Among 9 crystals that contain indium, a crystal with a shear modulus of 39.59 GPa, within 1.00 GPa, is sought. Calculations with PET-OMat-S in UPET 0.3.1 are carried out for one candidate after another.

For each candidate, the mean nearest-neighbour distance had already been calculated. These values are collected in the table below.

| candidate | structure | mean nearest-neighbour distance (Å) |
|---|---|---|
| In2Pb | cubic Laves | 3.334 |
| YGaIn3N5 | R3m | 2.133 |
| InCuTeS | I2_12_12_1 | 2.466 |
| AlGaInAs3 | Pmm2 | 2.527 |
| Al2GaIn3N6 | Cm | 1.977 |
| Al2Ga2InSb5 | R3m | 2.709 |
| Zn2In2Se3S | P4/mmm | 2.794 |
| In3Cu3AgSn | Pmm2 | 2.671 |
| In2CoNiCu2 | P-6m2 | 2.559 |

A trend known from earlier results for crystals that contain indium was used: a larger mean nearest-neighbour distance mostly goes with a lower shear modulus.

The first candidate is In2Pb, and its shear modulus comes out as 6.53 GPa.

Since the value is too low, a candidate with a smaller mean nearest-neighbour distance is chosen. Al2Ga2InSb5 (2.709 Å) gives 24.77 GPa.

The straight line through the two latest results indicates a mean nearest-neighbour distance of about 2.201 Å. Among those left, YGaIn3N5, at 2.133 Å, is nearest. It yields 39.86 GPa.

The target 39.59 GPa is thereby met, so this crystal was taken as the one looked for.